## Target formation energy search across crystals that contain sulfur

We go through 11 crystals that contain sulfur one at a time, computing the formation energy with TM in VASP, until one lands within 0.060 eV/atom of −0.554 eV/atom. We already have the mean atomic mass of each candidate, listed here:

\begin{tabular}{lrr}
\hline
candidate & structure & mean atomic mass (u) \\
\hline
Zn2InCuS4 & I-42m & 55 \\
BaTiS3 & cubic perovskite & 56 \\
SrMnSO6 & P312 & 30 \\
IrS2 & rutile & 85 \\
InAgS2 & I-42d & 72 \\
Al4SeC2S & I-4 & 30 \\
Al2Se2S & Cm & 49 \\
Ga2CuPS2 & I-4m2 & 50 \\
ZnS & zinc blende & 49 \\
Ga2CuPSeS & C222\_1 & 57 \\
In2Se2S & Cm & 84 \\
\hline
\end{tabular}

The choice follows a trend from earlier results: in crystals that contain sulfur, the mean atomic mass and formation energy mostly rise together, so a higher mean atomic mass points to a higher formation energy.

First candidate: BaTiS3. Its formation energy comes out at −1.799 eV/atom.

Too low. We pick IrS2 with a higher mean atomic mass of 85 u and obtain −0.203 eV/atom.

We fit a straight line to the last two results and find a mean atomic mass of about 79 u. Among the rest, In2Se2S (84 u) is nearest. It gives −0.535 eV/atom.

That settles it. This crystal is the one sought, found after three runs.